A chosen pressure for Be (diamond), reached by varying the volume per atom

We look for the volume per atom that brings the pressure of Be (diamond) to -0.6 GPa (tolerance 0.3 GPa), calculating with BLYP in VASP. Keep in mind that runs are restricted to 14.13, 14.745, 15.359, 15.973 and 16.588 Å³.

At 15.359 Å³, the result is 0.0 GPa.

So far the result is too high. We know that a smaller volume means a higher pressure. That points to 15.973 Å³, which gives -1.4 GPa. This search comes up empty. The results for 15.359 Å³ and 15.973 Å³, which are next to each other, bracket -0.6 GPa, but neither is within the tolerance. 15.359 Å³ gets closest, at 0.0 GPa. A straight line between them crosses the target at roughly 15.62 Å³.